Adjustment of pressure to meet an effective hole mass specification for LiAlO2 (R-3m)

This memo reports a search for the pressure at which LiAlO2 (R-3m) has an effective hole mass of 1.755 mₑ, to within 0.006 mₑ. All runs use r2SCAN+D3(BJ) in GPAW. Only the following settings can be checked: 0, 3, 6 and 12 GPa.

At 12 GPa, the starting point, the result is 1.627 mₑ.

Too low at the extreme setting means every candidate left lies on one side of it. The next run uses 3 GPa and returns 1.715 mₑ.

The next setting comes from a straight line through the last two runs, which hits the target at roughly -1.1 GPa. Nearest available is 0 GPa, with 1.752 mₑ.

This lies within tolerance of the target of 1.755 mₑ, and the search ends after three runs.